The question is at which biaxial strain in the (010) plane the density of Mg3B2O6 (Pnnm) reaches 3.20 g/cm³, within 0.01 g/cm³. Calculations with PET-OMat-S in UPET answer it. Each run must use one of the settings -4.5, -3, -1.5 and 0 %.

The search starts at 0 %. The value there is 3.00 g/cm³. The result up to now is too low. The relevant fact is that stretching a crystal usually lowers its density. This points toward -3 %. At -3 % the value is 3.14 g/cm³.

By a linear estimate, the target lies near -4.3 %. The next run uses -4.5 %, which is nearest. It gives 3.20 g/cm³. The result matches the target of 3.20 g/cm³ within the tolerance. The search stops after three runs.